Finding the biaxial strain in the (100) plane that gives Si2GeN4 (Pm) a chosen strain normal to the plane

The goal is to find the biaxial strain in the (100) plane that gives Si2GeN4 (Pm) a strain normal to the plane of 0.840 %, within 0.080 %. Calculations with PBEsol in GPAW are used for this. Results can be computed for -1, -0.5, +0.5 and +1 %, but not for any other setting.

I started at +0.5 %. This gives -0.401 %.

So far the result is too low. Since a crystal that is stretched in a plane usually gets thinner across it, the next setting should be -1 %. The run with -1 % gives 0.797 %.

This result is within the tolerance of the target. The search ends here.